# Finding the strain along [001] under uniaxial stress that gives Co6NiRu (Pm) a target volume per atom

We ask at which strain along [001] under uniaxial stress the volume per atom of Co6NiRu (Pm) reaches 10.764 Å³, within 0.007 Å³. We answer this with PBEsol calculations in VASP. Calculations are available only at -2.25, -1.5, -0.75 and 0 %.

Our first run uses 0 % and returns 10.810 Å³. The current result is too high. It is known that stretching a crystal usually gives it more volume. This points to −1.5 %, which yields 10.716 Å³. We draw a straight line through the last two results. It reaches the target at about −0.73 %. At −0.75 %, the nearest option, we obtain 10.763 Å³. This is within the tolerance, so no further run is needed.